Tuning the Poisson's ratio of SiO2 (I-42d) by biaxial strain in the (110) plane

At which biaxial strain in the (110) plane does the Poisson's ratio of SiO2 (I-42d) come to 0.10, within 0.01? We answer this with PBEsol calculations in Quantum ESPRESSO. Calculations are available only at -4.5, -3, -1.5 and 0 %.

Starting at -3 %, we obtain 0.14.

A single run leaves the direction open, and the value is above the target. We therefore calculate at 0 % as well and obtain 0.06.

Drawing a straight line through the last two results gives about -1.5 % for the target. At -1.5 %, the nearest setting available, the result is 0.10.

The target of 0.10 is thus met within the tolerance, and the search stops here.

For reference, the table gives all runs in the sequence in which they were performed.

| strain (%) | Poisson's ratio |
|---|---|
| -3 | 0.14 |
| 0 | 0.06 |
| -1.5 | 0.10 |